Which of 13 elemental crystals had a density of states near the Fermi level of 1.6 states/eV per atom, within 0.1 states/eV per atom? To find out, we calculated the density of states near the Fermi level of one candidate at a time, using PBE+D2 in Quantum ESPRESSO.

We began by looking up the volume per atom of each candidate, which earlier calculations had already provided. These values are collected here.

```
candidate  structure  volume per atom (Å³)
Sn           diamond                 34.24
Co               fcc                 10.44
Ag          P6_3/mmc                 17.58
Ag               hcp                 17.61
Ni               fcc                 10.35
Tc               hcp                 13.99
Se              Pbam                 22.31
Sn               fcc                 29.49
Co               hcp                 10.35
Sn          I4_1/amd                 27.00
Te              C2/m                 31.21
Sn               hcp                 28.98
Sn               bcc                 27.55
```

Among elemental crystals, a larger volume per atom had mostly gone together with a lower density of states near the Fermi level in earlier results. This pattern helped us decide which candidate to try.

Our first calculation was for Co (fcc), which gave 1.1 states/eV per atom.

Too low. We moved to a crystal with a smaller volume per atom and chose Ni, at 10.35 Å³. Its result was 1.6 states/eV per atom.

Its result fell within the tolerance of the target, and we ended the search after two runs.